I go through 10 crystals of space group P-42m one by one, calculating the elastic constant C33 with PET-OMat-S in UPET 0.3.1, until one is within 7.00 GPa of 311.78 GPa.

For each candidate the volume per atom is already known from earlier calculations, as follows.

```json
[
  {"candidate": "Al4SbAs2P", "volume per atom (Å³)": 24.4},
  {"candidate": "Al2GaInN4", "volume per atom (Å³)": 12.1},
  {"candidate": "B4SbAs2P", "volume per atom (Å³)": 14.4},
  {"candidate": "AlGa2BN4", "volume per atom (Å³)": 9.8},
  {"candidate": "Al5Ga2InN8", "volume per atom (Å³)": 11.5},
  {"candidate": "In4SbAs2P", "volume per atom (Å³)": 30.5},
  {"candidate": "Ga4SbAs2P", "volume per atom (Å³)": 24.5},
  {"candidate": "Zn2CdHgS4", "volume per atom (Å³)": 23.2},
  {"candidate": "Cu2AuAsSe4", "volume per atom (Å³)": 23.6},
  {"candidate": "Si14GeSn", "volume per atom (Å³)": 21.4}
]
```

Earlier results for crystals of space group P-42m show that those with a larger volume per atom mostly have a lower elastic constant C33. I use this to choose the next candidate. The first crystal I calculate is Al4SbAs2P, with an elastic constant C33 of 98.01 GPa. Since the value is too low, I pick AlGa2BN4, whose volume per atom is smaller at 9.8 Å³. Result: 316.29 GPa. This crystal meets the target of 311.78 GPa, and the search is over.